# Search among crystals that contain sodium for a given effective electron mass

Which of 14 crystals that contain sodium has an effective electron mass within 0.02 mₑ of 0.12 mₑ? Candidates are calculated one by one with PBEsol in GPAW.

Earlier calculations provide the band gap of all candidates. They are collected in the table below.

| candidate | structure | band gap (eV) |
|---|---|---|
| NaGaSe2 | I4/mcm | 1.54 |
| NaLiSe2 | P6_3/mmc | 0.31 |
| NaAgB2S4 | I422 | 1.45 |
| NaAg3I4 | P-43m | 1.69 |
| Na2HCl | R-3m | 3.90 |
| NaInSe2 | I-42d | 1.40 |
| Na2HgSnSe3S | Cm | 0.32 |
| NaAlO2 | P6_3/mmc | 1.79 |
| Na3ClF2 | C2/m | 4.87 |
| KNaH2O2 | Pm | 2.88 |
| Na3Li3Sb2 | P-6m2 | 0.98 |
| NaYSO | Pmm2 | 1.91 |
| Na4PC4N3 | Fmm2 | 3.09 |
| Na8TiSiO8 | P1 | 3.24 |

Among crystals that contain sodium, a larger band gap has mostly gone with a larger effective electron mass in earlier results. The choice of candidates follows this trend.

1. The first candidate is Na4PC4N3, with an effective electron mass of 1.56 mₑ.
2. The value exceeds the target, so the search moves to a smaller band gap. Na2HgSnSe3S, at 0.32 eV, gives 0.13 mₑ.

With this result the target of 0.12 mₑ is met, and the search stops after two runs.